# Strain along [110] under uniaxial stress as a control on the density of BN (zinc blende)

The question here concerns BN (zinc blende): for what strain along [110] under uniaxial stress is its density equal to 3.577 g/cm³, within 0.008 g/cm³? I address it with GFN1-xTB, as implemented in tblite. The available data are limited to the settings -3, -1.5, 0, +1.5 and +3 %.

At 0 %, the starting point, the result is 3.498 g/cm³. The search has so far produced a value that is too low. As stretching a crystal usually lowers its density, the setting to try next is -1.5 %. Its result is 3.537 g/cm³. A straight line through the last two runs reaches the target at about -3.0 %. The nearest available setting is -3 %, and there I obtain 3.577 g/cm³. That is close enough to 3.577 g/cm³, and the search is complete.

For reference, I collect every run from this section in the following table, in the order in which they were carried out.

| strain (%) | density (g/cm³) |
|---|---|
| 0 | 3.498 |
| -1.5 | 3.537 |
| -3 | 3.577 |